**Selecting from films with (010) faces that contain oxygen by ionisation energy**

The question is which of 8 films with (010) faces that contain oxygen reaches an ionisation energy of 5.28 eV, with a tolerance of 0.10 eV. Candidates are calculated individually with PBE in GPAW. The following values of the mean nearest-neighbour distance come from earlier calculations on the candidates.

| candidate | crystal structure | film | mean nearest-neighbour distance (Å) |
|---|---|---|---|
| ZrTiPb2O6(010) | Amm2 | 16.1 Å | 2.029 |
| Sr2HfO4(010) | Pbam | 10.3 Å | 2.191 |
| MgZn2O3(010) | Imm2 | 19.6 Å | 1.968 |
| ZrHfSeO3(010) | – | 10 Å, Se at the surface | 2.216 |
| HfSiO4(010) | Cmmm | 16.4 Å | 1.870 |
| ZrHf2TiO8(010) | Cmm2 | 10.2 Å | 1.995 |
| ZrO2(010) | P2_1/c | 10.5 Å | 2.039 |
| TiO2(010) | Pnma | 5.7 Å | 1.822 |

The candidates are films with (010) faces that contain oxygen. For such films with (010) faces that contain oxygen, earlier results link a larger mean nearest-neighbour distance with a lower ionisation energy in most cases. The choice relies on this link.

Starting with ZrHf2TiO8(010), the result is 6.83 eV.

Since the value is above the target, a crystal with a larger mean nearest-neighbour distance is chosen next. This is Sr2HfO4(010) (2.191 Å), which gives 4.36 eV.

The result is too low, so the next candidate has a smaller mean nearest-neighbour distance: ZrO2(010), at 2.039 Å. It gives 3.62 eV.

For ZrO2(010), the result departs from the rule of thumb and moves away from the target. Factors besides mean nearest-neighbour distance play a role here. The search proceeds. To bring the value up, ZrTiPb2O6(010) is calculated next, with a smaller mean nearest-neighbour distance of 2.029 Å. It yields 5.31 eV.

The result matches the target of 5.28 eV within the tolerance, so this crystal is the one sought.